For HfSeS (P3m1), we look for the number of layers that brings the band gap to 0.57 eV, within 0.01 eV. Each run uses PBE in GPAW. The geometry comes from another method: we relax each crystal structure with PBE+D3(BJ) before computing anything else. Here the calculations cover 1, 2, 3 and 5 layers and no other settings.

At 1 layer, our first calculation gives 0.73 eV. Starting at an end of the range, we get a value that is too high. That leaves one direction to search in. 3 layers comes next and gives 0.61 eV.

Good direction, too short a step. We go further, to 5 layers, and get 0.57 eV. That is within the tolerance, so we stop here after three runs.

Below, the runs appear in the order we made them, each one as described above.

```
layers  band gap (eV)
1                0.73
3                0.61
5                0.57
```